At which strain along [010] under uniaxial stress does the uniaxial stress of LaInO3 (Pnma) reach 1.9 GPa, within 0.2 GPa? To answer this I ran calculations with MACE-MPA-0 in MACE 0.3.16. The calculations can only be carried out at -1.5, -0.75, +0.75 and +1.5 %, so the answer is limited to these settings.

The starting point was −0.75 %, where the result was −1.0 GPa. With the result too low, I relied on the fact that more stretching needs more tensile stress. That points towards +1.5 %, which gave 1.8 GPa. As this is within the tolerance, no further runs were needed. The search took two runs in total.